Finding a crystal with a set minimum direct gap among films with (11-20) faces that contain nitrogen

Among 12 films with (11-20) faces that contain nitrogen, one with a minimum direct gap of 2.59 eV is sought. The tolerance is 0.09 eV. Candidates are calculated one after another with r2SCAN+D3(BJ) in the unnamed plane-wave code.

For each candidate, the mean nearest-neighbour distance is already known from previous calculations. The table collects these values.

```
candidate         crystal structure   film  mean nearest-neighbour distance (Å)
ScAl2InN4(11-20)               P3m1  8.3 Å                                 1.93
ZnSiN2(11-20)                  P3m1  4.6 Å                                 1.74
Al2InAsN2(11-20)               P3m1  3.5 Å                                 1.93
MgMoN2(11-20)              P6_3/mmc  7.2 Å                                 2.00
MgGeN2(11-20)                  P3m1  6.5 Å                                 1.84
ScInN2(11-20)                  R-3m  8.2 Å                                 2.17
AlN(11-20)                 P6_3/mmc  5.0 Å                                 1.87
Li5NCl2(11-20)                 R-3m  3.6 Å                                 2.04
CdCN2(11-20)                   R-3m  8.8 Å                                 1.49
MgZn2N2(11-20)                P-3m1  9.9 Å                                 1.93
Sr2N(11-20)                    R-3m  7.6 Å                                 2.37
Mg3N2(11-20)                   R-3c  5.4 Å                                 2.01
```

The choice of candidates is guided by earlier results. For films with (11-20) faces that contain nitrogen, those with a larger mean nearest-neighbour distance mostly have a smaller minimum direct gap. A first calculation for ScAl2InN4(11-20) yields a minimum direct gap of 1.72 eV. This result is too low. A crystal with a smaller mean nearest-neighbour distance is therefore next. This is ZnSiN2(11-20), with a mean nearest-neighbour distance of 1.74 Å. It gives 1.46 eV. ZnSiN2(11-20) does not follow the rule of thumb. Its result lies further from the target. Clearly the mean nearest-neighbour distance is not the whole story, and the search continues. Since the result is below the target, a crystal with a smaller mean nearest-neighbour distance is chosen next. This is CdCN2(11-20), whose mean nearest-neighbour distance is 1.49 Å, and its result is 2.55 eV. The result matches the target of 2.59 eV within the tolerance. The search ends with this crystal.